# Density across crystals of space group P6/mmm: finding a crystal with a set value

We are given 12 crystals of space group P6/mmm and need one with a density of 4.48 g/cm³, to within 0.30 g/cm³. Candidates are calculated one by one using PBEsol in VASP 6.6.1.

The mean atomic mass of each candidate is already known and listed below.

```json
[
  {"candidate": "LaNi2Si3", "mean atomic mass (u)": 56.76},
  {"candidate": "BaTaIr6Si4", "mean atomic mass (u)": 132.00},
  {"candidate": "YC2", "mean atomic mass (u)": 37.64},
  {"candidate": "LaGa2Rh3", "mean atomic mass (u)": 97.85},
  {"candidate": "LaOs3Si2", "mean atomic mass (u)": 127.63},
  {"candidate": "YAl3Ru2", "mean atomic mass (u)": 62.00},
  {"candidate": "Hf4Sn3", "mean atomic mass (u)": 152.87},
  {"candidate": "MgCo6Si6", "mean atomic mass (u)": 42.03},
  {"candidate": "CaMg9Co2", "mean atomic mass (u)": 31.39},
  {"candidate": "TiB2", "mean atomic mass (u)": 23.16},
  {"candidate": "InAg", "mean atomic mass (u)": 111.34},
  {"candidate": "YAg2", "mean atomic mass (u)": 101.55}
]
```

Among crystals of space group P6/mmm, earlier results show that the density is mostly higher where the mean atomic mass is higher. This rule guides the search.

We begin with Hf4Sn3 and obtain 11.84 g/cm³. Too high, then. Next is LaNi2Si3, whose mean atomic mass of 56.76 u is lower, and it yields 6.38 g/cm³. A straight line through the last two results puts the target at a mean atomic mass of about 23.32 u. Of the remaining candidates, TiB2 (23.16 u) comes nearest and gives 4.59 g/cm³. That result matches the target of 4.48 g/cm³, and the search stops after three runs.